**Tuning the mean nearest-neighbour distance of InAs (zinc blende) by biaxial strain in the (001) plane**

Using tblite and GFN1-xTB, a series of runs was performed on InAs (zinc blende) to locate the biaxial strain in the (001) plane at which its mean nearest-neighbour distance equals 2.613 Å within 0.001 Å. Runs can be carried out at -4.5, -3, -1.5 and 0 % and at no other settings.

A first calculation at 0 % gives a value of 2.635 Å. So far the value is too high. It is known that stretching a crystal usually moves its atoms apart. The search therefore continues with −3 %, and the result is 2.620 Å. The last two runs, joined by a straight line, point to approximately −4.4 %. At −4.5 %, the closest available setting, the value is 2.613 Å. This result is close enough to the target, within the stated tolerance, and the search ends at this point.